Selection among crystals that contain carbon by Young's modulus

From a set of 15 crystals that contain carbon, a crystal with a Young's modulus of 146 GPa is sought, with a tolerance of 20 GPa. The Young's modulus is computed for one candidate at a time using MACE-MPA-0 in MACE 0.3.16.

The following table gives the formation energy of each candidate, taken from previous calculations.

```
candidate          formation energy (eV/atom)
Ni8CN (Fm-3m)                            0.10
Si8Ge3C5 (I-4m2)                         0.22
MgNbC2 (P4/mmm)                          0.11
Lu2CoIrC2 (Pmmm)                        -0.48
ZrSi4Ge4C (Imm2)                         0.10
V2WC3 (I4/mmm)                          -0.27
Ge7C (P3m1)                              0.31
Ge2B12C (Cm)                             0.14
Ta2NbVC2N2 (P3m1)                       -0.59
Hf3Nb2C5 (R-3m)                         -0.85
TiNbC2 (P4/mmm)                         -0.74
Hf2Ta3NbC6 (Pm)                         -0.80
ZrMoCN (P3m1)                           -0.51
ZrAlWC (P6_3mc)                         -0.39
Nb2CO (R-3m)                            -1.23
```

For crystals that contain carbon, previous results indicate that the Young's modulus is mostly lower where the formation energy is higher. The next candidate is chosen on this basis.

1. The first candidate is ZrAlWC, whose Young's modulus comes out as 213 GPa.
2. Being above the target, this result points to a crystal with a higher formation energy. Ni8CN, whose formation energy is 0.10 eV/atom, gives 218 GPa.
3. The calculation for Ni8CN moves the result away from the target. Since this contradicts the rule of thumb, the formation energy cannot be the only relevant factor. The search proceeds with the remaining candidates. As the result is too high, a candidate with a higher formation energy is taken next. For Si8Ge3C5 (0.22 eV/atom), the calculation gives 141 GPa.

With this result the search is complete after three runs. The crystal matches 146 GPa within the tolerance.